The question here is at which biaxial strain in the (110) plane the minimum direct gap of MgZnTl2H6 (Fm-3m) comes within 0.007 eV of 0.633 eV. I answered it with PBEsol calculations in GPAW. My runs can be set up at 0, +0.8, +1.6 and +2.4 % and nowhere else.

A first calculation at 0 % gives 0.731 eV. At the extreme setting used first, the result was too high. I therefore turned to the remaining side and ran +1.6 %, which gives 0.652 eV.

Since the step went the right way but stopped short, I continued to +2.4 %, which gives 0.615 eV. The target of 0.633 eV lies between the results for +1.6 % and +2.4 %, two neighbouring settings, but neither result is within the tolerance. The closer of the two is +2.4 %, with 0.615 eV. A straight line between the two results reaches 0.633 eV at about +2.01 %.